**Finding a crystal with a set longitudinal speed of sound among crystals of space group Cmmm that contain oxygen**

For 11 crystals of space group Cmmm that contain oxygen, SevenNet-0 calculations in SevenNet 0.13.0 determine the longitudinal speed of sound one crystal at a time until one matches 6.020 km/s within 0.200 km/s. The following table lists the mean nearest-neighbour distance for each candidate, taken from earlier calculations.

| candidate | mean nearest-neighbour distance (Å) |
|---|---|
| La3NbO7 | 2.183 |
| HfNbO4 | 2.075 |
| Zn2SiO4 | 1.830 |
| Mg3ZnS2O2 | 2.285 |
| BaSrHf2O6 | 2.233 |
| ZrHfS2O2 | 2.257 |
| ScNbO4 | 2.026 |
| Ba2Br2O | 2.966 |
| LuTaO4 | 2.031 |
| Sr2I2O | 2.910 |
| BaSrPb2O6 | 2.300 |

Among crystals of space group Cmmm that contain oxygen, a larger mean nearest-neighbour distance mostly goes with a lower longitudinal speed of sound, according to earlier results. The search uses this to pick candidates. The search begins with BaSrPb2O6, which gives 4.682 km/s. To raise the value, the next candidate is ScNbO4, with a smaller mean nearest-neighbour distance of 2.026 Å. It gives 7.845 km/s. A linear estimate through the last two results gives a mean nearest-neighbour distance of about 2.184 Å for the target. La3NbO7, at 2.183 Å, comes closest among those left and yields 6.017 km/s. With this result inside the tolerance, the search is complete.